At which biaxial strain in the (0001) plane does the phonon-limited hole mobility at 300 K normal to the strained plane of SrGaSiH (P3m1) reach 231.24 cm²/(V s), within 0.90 cm²/(V s)? Calculations with PBEsol in Quantum ESPRESSO answer this. Mobilities combine HSE06 bands (VASP) with GGA electron–phonon couplings (Quantum ESPRESSO). Only the settings 0, +1.2, +2.4 and +3.6 % are available for calculation.

We start at 0 % and obtain 205.03 cm²/(V s). No setting lies past the first one, and that first run gives a value that is too low. The search therefore turns to the remaining side and tries +1.2 %, which produces 228.49 cm²/(V s). That step helped but fell short, and the next run goes further, to +3.6 %, yielding 237.15 cm²/(V s). Drawing a straight line through the two latest points puts the target near +2.0 %. At +2.4 %, the nearest setting we can use, the value is 230.69 cm²/(V s). That is within the tolerance, so the search stops here.

The following table collects each calculation from the text, in the sequence in which it ran.

```
strain (%)	phonon-limited hole mobility at 300 K normal to the strained plane (cm²/(V s))
0	205.03
1.2	228.49
3.6	237.15
2.4	230.69
```